## Search among crystals that contain sulfur for a target band gap

The aim is to find, among 12 crystals that contain sulfur, one with a band gap of 1.385 eV, within 0.060 eV. Candidates are calculated one at a time with PBEsol in GPAW 26.7.0. All calculations start from structures relaxed with r2SCAN. Each candidate's mean atomic mass is known beforehand and shown in the table below.

\begin{tabular}{lrr}
\hline
candidate & structure & mean atomic mass (u) \\
\hline
CoCu5S8 & R-3m & 45 \\
MgSc2S4 & spinel & 35 \\
Cu2AgSbS4 & I-42m & 61 \\
AlCuSeS & Pmm2 & 50 \\
Pb3Se2S & Immm & 135 \\
Zn2Cd2Te2SeS & Pmm2 & 90 \\
Cu3AsSe2S2 & Cmm2 & 61 \\
PdSeS & P2\_13 & 72 \\
Li2ZnSiS4 & Pmn2\_1 & 29 \\
Ge6Te3Se2S & C2/m & 84 \\
Hg4Te2SeS & P3m1 & 146 \\
MgCu2SiSe3S & Cm & 56 \\
\hline
\end{tabular}

Among crystals that contain sulfur, a higher mean atomic mass has mostly gone with a smaller band gap in earlier results. The search uses this as a guide.

For the first candidate, Cu3AsSe2S2, the result is 0.000 eV.

Since the result is too low, Li2ZnSiS4 is chosen for its lower mean atomic mass (29 u). It gives 2.796 eV.

A straight line through the last two results puts the target at a mean atomic mass of about 45 u. Of those left, CoCu5S8 comes nearest (45 u), and it gives 0.000 eV.

The last two results, joined by a straight line, suggest a mean atomic mass near 37 u. Next is MgSc2S4 (35 u), the closest remaining, with 1.384 eV.

With the target of 1.385 eV met within the tolerance, this crystal is the one that was looked for.